For Mg2Si (antifluorite), we search for the pressure that gives an elastic constant C12 of 40.8 GPa, within 0.3 GPa. Each run uses PET-OMAD-S in UPET. We pick the answer from 0, 2, 4 and 6 GPa, because those are the only settings we can run.

Starting at 0 GPa, we obtain 23.8 GPa. We begin at the edge of the range and get a value that is too low. This leaves one direction open, so we continue with 4 GPa and obtain 40.3 GPa.

The last step goes the right way but not far enough, so we continue to 6 GPa. It gives 41.6 GPa. No setting reaches 40.8 GPa within the tolerance. The target lies between the results for 4 GPa and 6 GPa, but neither comes close enough. The closest is 4 GPa, with 40.3 GPa. A straight line between the two results reaches 40.8 GPa at about 4.8 GPa.